Using PBE+U in VASP 6.6.1, we calculate the formation energy of 10 crystals of space group P-6 one by one until we find a value within 0.100 eV/atom of −0.654 eV/atom.

For each candidate the mean atomic mass is known in advance. The values are as follows.

\begin{tabular}{lr}
\hline
candidate & mean atomic mass (u) \\
\hline
Eu7BrClF12 & 67.0 \\
Gd2Fe3Cu9Sb7 & 90.8 \\
EuPb6Br2F12 & 84.9 \\
Gd5Ni9As4P3 & 81.3 \\
Gd2Ni12As4P3 & 67.2 \\
Eu2Co12Si7 & 57.5 \\
Eu2Mn9Ru3As7 & 77.4 \\
Gd2Ir12Sb7 & 165.4 \\
LiMnBO3 & 20.1 \\
Gd2Mn9Cr3As7 & 70.9 \\
\hline
\end{tabular}

Among crystals of space group P-6, a higher mean atomic mass has mostly gone with a higher formation energy in earlier results, and this guides which candidate to try next.

1. Run 1: Eu7BrClF12, giving −3.924 eV/atom.
2. That is below the target, so the next candidate should have a higher mean atomic mass: Gd2Ir12Sb7, whose mean atomic mass is 165.4 u. It gives −0.141 eV/atom.
3. To bring the value down toward the target, we try a lower mean atomic mass. Gd2Fe3Cu9Sb7, at 90.8 u, gives −0.062 eV/atom.
4. Gd2Fe3Cu9Sb7 did not follow the rule of thumb and moved the result away from the target. We continue, keeping in mind that mean atomic mass is not the whole story. Since the value is too high, the next choice is Eu2Mn9Ru3As7, whose mean atomic mass of 77.4 u is lower. It yields −0.266 eV/atom.
5. Since the value is too high, the next choice is Gd2Ni12As4P3, whose mean atomic mass of 67.2 u is lower. It yields −0.620 eV/atom.

Gd2Ni12As4P3, at −0.620 eV/atom, is close enough to −0.654 eV/atom, and the search ends.